We seek the pressure that brings the lattice parameter a of AlGa2AsN4 (P-4m2) to 3.146 Å, within 0.004 Å, using r2SCAN+D4 calculations in the unnamed plane-wave code. Only the settings 0, 3, 6, 9 and 12 GPa are available for calculation.

At 0 GPa, the first run gives 3.204 Å. Result so far: too high. Known relation: pressure usually shortens the lattice parameters. Next setting accordingly: 6 GPa. Value: 3.164 Å.

The linear estimate is about 8.7 GPa, and the nearest setting available is 9 GPa. It gives 3.145 Å. 3.145 Å at 9 GPa is within the tolerance. Search finished after three runs.